This section searches for the biaxial strain in the (0001) plane that brings the mean nearest-neighbour distance of Ti5CN4 (R-3m) to 2.112 Å, to within 0.002 Å, using PET-OMAD-S calculations in UPET. Calculations can be run only at the settings -2, -1, 0, +1 and +2 %, so the answer has to be taken from among these values.

Starting at 0 %, the calculation gives 2.102 Å. Here the value is too low, and stretching a crystal usually moves its atoms apart. This points to +2 % as the next setting, which yields 2.120 Å.

The last two results, joined by a straight line, reach the target at about +1.1 %. A run at +1 %, the nearest setting, gives 2.111 Å. The target, 2.112 Å, is reached within the tolerance, so the search ends.